The question is which pressure brings the mean nearest-neighbour distance of NiPdPt2Si4 (Pm) to 2.360 Å, within 0.001 Å. Each run uses LDA in SIESTA. The search is limited to runs at 0, 2, 4 and 8 GPa.

A first calculation at 8 GPa yields 2.337 Å. The value so far is too low. Since pressure usually brings the atoms closer together, the next run uses 4 GPa, which gives 2.348 Å. The last two runs, joined by a straight line, point to about -0.4 GPa. 0 GPa is the closest available and gives 2.360 Å. That is close enough to 2.360 Å, within tolerance, so no further run is made.